### A search of crystals that contain barium for a given band gap

Which of the 10 crystals that contain barium has a band gap of 3.48 eV? A result within 0.10 eV is accepted, and the band gap is obtained for each candidate separately from r2SCAN calculations in VASP. For each candidate, the formation energy has been calculated previously. These values are collected in the table.

| candidate | formation energy (eV/atom) |
|---|---|
| BaTa2Al2Pb3O12 (I4mm) | -2.676 |
| BaMg2Pb (P4/mmm) | -0.105 |
| BaSr2PbO (P4/mmm) | -1.600 |
| Ba2Zr3SnO9 (P4/mmm) | -3.273 |
| BaSrSb2O6 (Cm) | -2.254 |
| Ba2HfSe4 (I4/mmm) | -2.044 |
| BaFe2As2 (I4/mmm) | -0.453 |
| Ba2GeSe2S2 (P2_1/m) | -1.641 |
| Ba2SrSeO6 (Fm-3m) | -2.363 |
| BaCaZr2O6 (Cmcm) | -3.601 |

For crystals that contain barium, earlier results indicate that the band gap is mostly smaller where the formation energy is higher. This trend is used in choosing the next candidate.

The first candidate is BaSrSb2O6, and its band gap is found to be 1.11 eV.

This is too low, so a crystal with a lower formation energy is taken next: BaCaZr2O6, whose formation energy is -3.601 eV/atom. It gives 3.99 eV.

A straight-line estimate gives a formation energy of approximately -3.362 eV/atom for the target. Of the candidates left, Ba2Zr3SnO9 lies nearest, at -3.273 eV/atom, and a value of 3.54 eV is found.

The crystal sought has thus been found, after three runs.